At which share of Mg replaced by Cd does the volume per atom of Mg4SiSnO8 (F-43m) come to 11.71 Å³, within 0.10 Å³? Calculations with r2SCAN in the unnamed plane-wave code answer this. Runs are available only at the following settings: 0, 25, 50, 75 and 100 %.

The search starts at 100 %, which gives 12.80 Å³. Since the first value, taken at one end of the available settings, was too high, the remaining candidates all lie on a single side. Next comes 50 %, and it gives 11.67 Å³. This result is close enough to the target of 11.71 Å³, and the search stops after two runs.